At which pressure does the lattice parameter a of SnH20Se2C8Cl4 (P2_1/c) reach 6.96 Å, within 0.01 Å? Calculations with r2SCAN+D3(BJ)-ATM in the unnamed code answer this. We can run at 0, 0.5, 1 and 2 GPa. No other settings are possible.

The search begins with a run at 0 GPa, which gives 7.06 Å. The value so far is too high. We know that pressure usually shortens the lattice parameters. This points to 0.5 GPa as the next setting. It gives 6.96 Å. This falls within the tolerance of the target value, 6.96 Å. The search ends after two runs.